Using PET-OMAD-S in UPET, we calculate the formation energy of one candidate after another from 11 crystals of space group R3m that contain carbon until one comes within 0.0400 eV/atom of 0.8944 eV/atom. Previous calculations provide the volume per atom of each candidate, and the table below gathers them together.

```
candidate   volume per atom (Å³)
AuCSN                     20.750
Ta2Nb2SiC3                12.434
Si3C                      14.530
Ta3GeSnC3                 15.983
GePb2C2                   18.361
TaMoCN                    10.539
HfTiCN                    10.732
Si4Ge4SnC                 20.092
VGaGeC                    15.144
HfMoC                     13.869
ZrSiGeC                   18.327
```

The choice is guided by earlier results for crystals of space group R3m that contain carbon, in which those with a larger volume per atom mostly have a higher formation energy as well.

1. Starting with TaMoCN, we obtain a formation energy of −0.5918 eV/atom.
2. The result is below the target. We therefore move to a larger volume per atom and take GePb2C2 (18.361 Å³), which gives 0.8788 eV/atom.

This crystal is therefore the one we were looking for, and no further candidates need checking.